We seek the strain along [001] under uniaxial stress at which GaIn2P3 (Imm2) has a volume per atom of 23.78 Å³, within 0.01 Å³. The answer comes from r2SCAN calculations in VASP 6.6.1. Only the settings -2.4, -1.6, -0.8 and 0 % are available for runs.

At -1.6 %, the first run yields 23.66 Å³.

A value that is too low calls for a change of setting. Since stretching a crystal usually gives it more volume, the change went toward -0.8 %. This gave 23.72 Å³.

A linear estimate from the last two runs points to about 0.00 %. We run the closest setting, 0 %, and get 23.78 Å³.

This is within the tolerance, and the search ends.